At which biaxial strain in the (100) plane does KHf2BiO6 (Amm2) reach an in-plane stress of 4.2 GPa, within 0.4 GPa? This is determined by calculations with PBEsol in VASP 6.6.1. Calculations are available only at -1.5, -0.75, +0.75 and +1.5 %.

The first run, at +0.75 %, gives 2.1 GPa. The current value is too low. Since more stretching needs more tensile stress, the next setting is +1.5 %, which gives 3.9 GPa. The result matches 4.2 GPa within the tolerance. The search ends after two runs.